The aim was to find which of 11 crystals that contain potassium had a transverse speed of sound of 1.99 km/s, within 0.05 km/s. The transverse speed of sound was calculated with PET-OMat-S+D3(BJ) in UPET for one candidate at a time.

The following table gives the mean atomic mass of each candidate, which was known before the search began.

| candidate | structure | mean atomic mass (u) |
|---|---|---|
| RbKLa2Se4 | C2/m | 90 |
| K2InAgF6 | Fm-3m | 41 |
| K4SeS | P4/mmm | 45 |
| KMnF3 | cubic perovskite | 30 |
| K2Na2H4SeS3 | Cm | 25 |
| KBaI3 | R-3 | 111 |
| CsKSe3 | Cm | 82 |
| K4SnI6 | Pbam | 94 |
| K8SnPbI12 | P2/m | 98 |
| K8Se3S | Pm-3m | 48 |
| K3Cr2CuO8 | P-3m1 | 29 |

Earlier results for crystals that contain potassium showed that those with a higher mean atomic mass mostly had a lower transverse speed of sound, and this guided the choice of candidates.

For KBaI3, the first candidate, the calculated transverse speed of sound was 0.80 km/s.

Being too low, the result led to the choice of K4SeS, a crystal with a lower mean atomic mass of 45 u, which yielded 1.97 km/s.

This crystal matched the target of 1.99 km/s, and the search ended after two runs.